## Looking for a target effective electron mass among crystals of space group P3m1

This search goes through 11 crystals of space group P3m1 to find one with an effective electron mass of 0.410 mₑ, within 0.020 mₑ. The effective electron mass is calculated for one candidate at a time, using PBE in CP2K. These calculations start from structures that had already been relaxed with r2SCAN.

The table below lists the minimum direct gap for each candidate, as found in earlier calculations.

| candidate | minimum direct gap (eV) |
|---|---|
| Mg2Cd4Se3S3 | 1.06 |
| ZrSi2GeO8 | 4.08 |
| AlBP2 | 0.92 |
| AlB2PN2 | 1.39 |
| CdPbSeS | 0.77 |
| Cd4Pb2Se3S3 | 1.31 |
| ZrHfTiO6 | 2.06 |
| Ge2SnTe2Se | 0.56 |
| GaInBN3 | 1.00 |
| GaB2PN2 | 0.85 |
| Si2GeSnO8 | 3.00 |

Among crystals of space group P3m1, a larger minimum direct gap has mostly gone together with a larger effective electron mass in earlier results, which helps guide the choice here.

The first candidate is Mg2Cd4Se3S3, and its effective electron mass comes out as 0.134 mₑ.

Too low, so the next candidate should have a larger minimum direct gap. We take AlB2PN2 (1.39 eV) and get 0.403 mₑ.

So this crystal matches within the tolerance, and the search stops here.